Sought: the biaxial strain in the (0001) plane that gives Al3AsP2 (P3m1) a density of 2.70 g/cm³, within 0.01 g/cm³. All runs were made with SevenNet-0 in SevenNet 0.13.0. No settings other than 0, +0.8, +1.6 and +2.4 % were considered in the calculations.

The value obtained in the first run, at 0 %, is 2.79 g/cm³. The next run used +0.8 %, which gave 2.76 g/cm³. This setting was chosen on the side indicated by physics, since stretching a crystal usually lowers its density and the preceding value was too high.

A linear estimate through the last two results gives about +2.40 %. The closest available setting, +2.4 %, is used next and yields 2.70 g/cm³. The target 2.70 g/cm³ is thereby reached within the tolerance, and no further runs were made.